Calculations with PBEsol+D3 in GPAW 26.7.0 determine the pressure at which ZnCdSe2 (P-4m2) has a lattice parameter a of 3.965 Å, to within 0.006 Å. The available settings are limited to 0, 2, 4 and 6 GPa.

The first run, at 0 GPa, gives 4.077 Å. Current result: too high. Because pressure usually shortens the lattice parameters, the search moves to 2 GPa. Result: 4.036 Å. By a linear estimate the target lies at about 5.5 GPa. The next run is at the nearest available setting, 6 GPa: 3.966 Å. This meets the target of 3.965 Å within tolerance, so no further runs are needed.